Adjusting pressure to set the density of MoSi2 (I4/mmm)

For MoSi2 (I4/mmm), the pressure giving a density of 6.411 g/cm³, within 0.020 g/cm³, was sought. The runs used revTPSS in VASP 6.6.1. Runs were available for 0, 3, 6 and 12 GPa, and only for these.

At 6 GPa, the starting point, the result was 6.505 g/cm³. It is known that pressure raises the density. With the value too high, 3 GPa was chosen next and gave 6.425 g/cm³. That met the target: at 3 GPa, the result was 6.425 g/cm³, after two runs in all.